The work function of 10 films that contain cadmium is calculated one by one with PBEsol (VASP) until one reaches 4.16 eV within 0.03 eV. Earlier calculations give the following mean nearest-neighbour distance for the candidates.

```
candidate         crystal structure                     film  mean nearest-neighbour distance (Å)
Cd5Cu2Ag3(11-20)                  –   8 Å, Cu at the surface                                2.686
CdPdO3(010)                      Cc                    7.1 Å                                1.958
CdPtPb(110)            half-Heusler                   11.5 Å                                2.778
Al5Cd2(100)                  I4/mmm                    5.9 Å                                2.757
Cd2Au3(001)                    C2/m                    9.5 Å                                2.757
Y3Zn2CdPt3(110)                   –   8 Å, Zn at the surface                                2.814
Cd2Ge3Te5(11-20)                  –  10 Å, Cd at the surface                                2.804
Li2Mg15Cd3(111)                   –  13 Å, Li at the surface                                3.102
MgAl2CdPt4(001)                   –  10 Å, Cd at the surface                                2.563
LiMgCd6(0001)                     –  10 Å, Li at the surface                                3.056
```

For films that contain cadmium, earlier results give a trend: where the mean nearest-neighbour distance is larger, the work function is mostly smaller. The choice of candidates follows this.

Began with Al5Cd2(100), which gives 4.01 eV.

This is too low, so the next candidate has a smaller mean nearest-neighbour distance: Cd5Cu2Ag3(11-20), with 2.686 Å. It gives 4.15 eV.

This crystal fits. No further candidates checked.